In this section I try to find which of 10 crystals that contain oxygen has a maximum zone-centre phonon frequency without LO shift of 637.9 cm⁻¹ to within 20.0 cm⁻¹, calculating the maximum zone-centre phonon frequency without LO shift of one candidate after another with PBE in VASP.

From earlier calculations, the mean nearest-neighbour distance is available for every candidate, as shown in the following table.

```json
[
  {"candidate": "HfTiO4", "structure": "Cmmm", "mean nearest-neighbour distance (Å)": 2.0024},
  {"candidate": "MoTeO6", "structure": "P4mm", "mean nearest-neighbour distance (Å)": 1.8617},
  {"candidate": "Ti2GeO6", "structure": "C2", "mean nearest-neighbour distance (Å)": 1.7840},
  {"candidate": "MgZn2CdO4", "structure": "R3m", "mean nearest-neighbour distance (Å)": 2.0139},
  {"candidate": "Ta2O5", "structure": "I4/mmm", "mean nearest-neighbour distance (Å)": 1.9218},
  {"candidate": "CO2", "structure": "P6_222", "mean nearest-neighbour distance (Å)": 1.3984},
  {"candidate": "MgHfO3", "structure": "cubic perovskite", "mean nearest-neighbour distance (Å)": 2.2031},
  {"candidate": "CO2", "structure": "R32", "mean nearest-neighbour distance (Å)": 1.3966},
  {"candidate": "Hf2GeO6", "structure": "Immm", "mean nearest-neighbour distance (Å)": 2.1377},
  {"candidate": "Li8Te3O", "structure": "Pm-3m", "mean nearest-neighbour distance (Å)": 2.4257}
]
```

Earlier results for crystals that contain oxygen show that those with a larger mean nearest-neighbour distance mostly have a lower maximum zone-centre phonon frequency without LO shift, and this trend was used to guide the choice of candidates. The search begins with CO2 (R32), for which the calculation gives 1197.4 cm⁻¹. Because the last result is too high, Hf2GeO6 was taken next, as its mean nearest-neighbour distance of 2.1377 Å is larger, and the calculation gives 658.3 cm⁻¹. According to a straight line through the last two results, a mean nearest-neighbour distance of about 2.1657 Å should meet the target. The closest of the remaining crystals is MgHfO3, with 2.2031 Å, which gives 651.5 cm⁻¹. Finally, MgHfO3 gives 651.5 cm⁻¹, meeting the target of 637.9 cm⁻¹ after three runs.